Matching a set density for Si (P6_3/mmc) by varying the biaxial strain in the (0001) plane

Runs with modified Tersoff in LAMMPS are used to determine the biaxial strain in the (0001) plane at which Si (P6_3/mmc) has a density of 2.35 g/cm³, within 0.01 g/cm³. Runs can be carried out at -2.25, -1.5, -0.75 and 0 %, and nowhere in between.

Starting at −2.25 %, the result is 2.41 g/cm³. At this stage the result is too high. It is known that stretching a crystal usually lowers its density, so the search moved to −0.75 %, which gave 2.36 g/cm³. That is close enough to the target of 2.35 g/cm³, and the search stops after two runs.